The aim is a mean nearest-neighbour distance of 2.8140 Å (tolerance 0.0030 Å) for CdAg (CsCl type), to be reached by varying the pressure. Calculations use PBEsol in the unnamed plane-wave code. Runs can be carried out only at 0, 1.5, 3 and 6 GPa, with no intermediate settings.

A first calculation at 0 GPa returns 2.8638 Å. 3 GPa is chosen next because the value is too high and pressure usually brings the atoms closer together. This run gives 2.8367 Å. The last two results, joined by a straight line, meet the target at roughly 5.5 GPa. At 6 GPa, the nearest setting, the calculation yields 2.8135 Å. The result is close enough to the target of 2.8140 Å, so no further runs are needed.